We searched for the share of Mg replaced by Zn that brings the band gap of MgWN2 (P6_3/mmc) to 1.31 eV within 0.04 eV, using evGW0@r2SCAN in VASP 6.6.1. All crystal structures had been relaxed with r2SCAN before these calculations. Runs are available only at 0, 25, 50 and 75 %.

The run at 50 % comes first and gives 1.11 eV. The value is too low. With only one point, the direction is unclear, so we try 25 %, which gives 1.32 eV. That matches 1.31 eV within tolerance, so the search stops here, after two runs.